We searched for the biaxial strain in the (0001) plane that brings the density of La4Zr3O12 (R-3) to 6.542 g/cm³ within 0.006 g/cm³, using PBEsol in VASP. We can run at -1, -0.5, 0, +0.5 and +1 % and at no other setting.

First result: 6.606 g/cm³, at 0 %. The current value is too high. Stretching a crystal usually lowers its density, so +1 % is the next choice, and it gives 6.541 g/cm³. This lies close enough to the target of 6.542 g/cm³, and the search is complete after two runs. An interpolated setting of about +0.985 % would give exactly 6.542 g/cm³.